We searched for the share of S replaced by Se that brought the density of KNaH2S2 (Pm) to 1.888 g/cm³, within 0.050 g/cm³, using r2SCAN calculations in VASP. Calculations were possible only at 0, 25, 50, 75 and 100 %, so the search was restricted to these settings.

At 100 %, the first calculation gave 2.690 g/cm³. The opening run sat at one end of the range of settings, and its result was too high. That left settings on one side only, and the run at 50 % that followed gave 2.163 g/cm³. Drawing a straight line through the last two results gave about 24 % for the target. The run at 25 %, the nearest possible setting, gave 1.999 g/cm³. The last two runs, joined by a straight line, pointed to about 8 %. The next run was therefore made at 0 %, the nearest available setting, and gave 1.742 g/cm³. We found no available setting that gave 1.888 g/cm³ within the tolerance. The target fell between the results of the adjacent settings 0 % and 25 %, with 25 % the closer at 1.999 g/cm³. A linear estimate put the crossing near 14 %.